# Finding the biaxial strain in the (0001) plane that gives Co3NiSi8 (R-3m) a wanted volume per atom

Question: at what biaxial strain in the (0001) plane is the volume per atom of Co3NiSi8 (R-3m) equal to 12.126 Å³, within 0.020 Å³? Method: PBEsol calculations with VASP 6.6.1. Keep in mind that runs can be done at -3, -2, -1 and 0 % and nowhere in between.

Start with 0 %: the result is 12.572 Å³. The current value is too high. Since stretching a crystal usually gives it more volume, we choose -1 %, and the result is 12.418 Å³. A linear estimate from the last two runs points to about -2.9 %, so we run at -3 %, the closest setting, and get 12.130 Å³. This is within the tolerance, so the search stops here.

For reference, the table gives every run in the order in which it was done.

```
strain (%)  volume per atom (Å³)
0                         12.572
-1                        12.418
-3                        12.130
```